The aim is to find, among 11 crystals of four elements, one with a band gap of 6.57 eV (tolerance 0.20 eV). Candidates are calculated one by one using GLLB-SC in GPAW. The calculations use structures previously relaxed with a different method, PBEsol.

For reference, the mean atomic mass of every candidate is given below.

| candidate | structure | mean atomic mass (u) |
|---|---|---|
| Al2Ga3InN6 | P3m1 | 38.5 |
| MgCdC2O6 | R-3 | 25.7 |
| SiGeN2O | P2_1 | 28.9 |
| GaCuSeS | Cc | 61.1 |
| BaTi2PbO6 | Fm-3m | 53.6 |
| SrLi2SiO4 | P3_121 | 24.2 |
| LiNbZnO4 | P4_122 | 32.7 |
| BaHfGa2O6 | I-42m | 55.1 |
| ZrHf2TiO8 | P-42m | 52.0 |
| ZrHfTi2O8 | P2 | 41.1 |
| HfSiGe4N8 | R3m | 43.5 |

For crystals of four elements, earlier results link a higher mean atomic mass to a smaller band gap in most cases, so candidates were chosen with this in mind.

1. First candidate: ZrHfTi2O8, 5.28 eV.
2. To bring the value up, a candidate with a lower mean atomic mass is needed. LiNbZnO4, whose mean atomic mass is 32.7 u, gives 5.22 eV.
3. LiNbZnO4 did not follow the expected tendency and moved away from the target, so mean atomic mass is only a partial guide. Further candidates follow. With the result too low, the next choice is SrLi2SiO4, which has a lower mean atomic mass (24.2 u). The calculation gives 8.74 eV.
4. On a linear estimate the target corresponds to a mean atomic mass of about 29.4 u. Among those left, SiGeN2O lies closest with 28.9 u. Its result is 6.14 eV.
5. Draw a straight line through the last two results. It reaches the target near a mean atomic mass of 28.1 u. The closest remaining candidate is MgCdC2O6 (25.7 u), and it gives 6.50 eV.

That matches 6.57 eV closely enough, so the search stops after five runs.